We look for the biaxial strain in the (001) plane at which CuBS2 (I-42d) has a strain normal to the plane of -2.73 %, within 0.30 %, using PET-OMAD-S calculations in UPET 0.3.1. Calculations are available only at the following settings: -2.4, -1.2, +1.2 and +2.4 %.

At -2.4 %, the result is 2.42 %. So far the result is too high. It is known that a crystal that is stretched in a plane usually gets thinner across it. The search therefore continues with +1.2 % and obtains -1.35 %. From the last two runs, a linear estimate gives about +2.5 %. The closest available setting, +2.4 %, yields -2.65 %. That falls within the tolerance, which ends the search. It took three runs in total.